The aim is to find, among 9 crystals of three elements, one with an effective electron mass of 0.262 mₑ, within a tolerance of 0.020 mₑ. The calculations use optB86b-vdW in VASP and are done one candidate at a time. Before these calculations, all structures had been relaxed with r2SCAN.

The band gap of each candidate is known from earlier calculations and is listed below.

```
candidate                   band gap (eV)
SiGe3O8 (P2/m)                       2.44
Tl2SeS (Ima2)                        0.35
Zr3SiO8 (P2/m)                       2.68
In2TeS2 (I4_1md)                     1.51
ZrHfO4 (R-3m)                        3.46
LiBiO3 (R-3)                         1.34
ScIn3O6 (Cm)                         1.85
CsSnBr3 (cubic perovskite)           0.55
LiAsO3 (R-3)                         3.96
```

In earlier results for crystals of three elements, the effective electron mass was mostly larger when the band gap was larger. The next candidate is chosen with this in mind. First we calculate In2TeS2, which gives 0.219 mₑ. Too low. Moving to a larger band gap, the search takes ScIn3O6, at 1.85 eV, which returns 0.254 mₑ. This is the crystal we were looking for, and the search ends here.